This entry determines, by calculations with GFN1-xTB in tblite 0.8.0, the biaxial strain in the (001) plane that brings the volume per atom of SiGe3Sn2 (Imm2) to 26.224 Å³ within 0.020 Å³. Only the settings -1, -0.5, 0, +0.5 and +1 % may be used for the runs.

A first run at 0 % gives 26.341 Å³. The last value was too high, and stretching a crystal usually gives it more volume. Accordingly, -1 % is tried next and yields 26.120 Å³. A linear estimate from the last two results places the target near -0.53 %. The closest setting that can be used is -0.5 %, which yields 26.232 Å³. The result meets the target within the tolerance, and the search stops here, after three runs.